Question: which of 12 crystals that contain magnesium has a density of 4.377 g/cm³, within 0.100 g/cm³? We calculate the density one candidate at a time, using LAK in VASP. For all candidates, the mean atomic mass is known in advance:

| candidate | mean atomic mass (u) |
|---|---|
| MgO (rock salt) | 20.15 |
| MgSe2 (Pa-3) | 60.75 |
| MgHgTe2 (R3m) | 120.02 |
| MgScSe2I (I-4m2) | 70.82 |
| CaMg2As2 (P-3m1) | 47.71 |
| MgAu (CsCl type) | 110.64 |
| MgTe (zinc blende) | 75.95 |
| Mg2Si (antifluorite) | 25.56 |
| NaMgAs (P4/nmm) | 40.74 |
| KMgBi (P4/nmm) | 90.79 |
| MgCuN (half-Heusler) | 33.95 |
| MgZnSeS (P3m1) | 50.18 |

Earlier results for crystals that contain magnesium show a trend. Those with a higher mean atomic mass mostly have a higher density. We use this to guide the choice.

The search begins with MgAu, which gives 10.103 g/cm³.

This is too high. So we pick a crystal with a lower mean atomic mass: Mg2Si, at 25.56 u. It gives 2.023 g/cm³.

A linear estimate from the last two points suggests a mean atomic mass near 50.35 u. The closest remaining crystal is MgZnSeS, at 50.18 u. The result is 3.582 g/cm³.

Drawing a straight line through the last two results gives a mean atomic mass of about 62.73 u. We pick MgSe2, whose mean atomic mass of 60.75 u is closest. It gives 4.357 g/cm³.

This is the crystal the search was after. It took four runs to find it.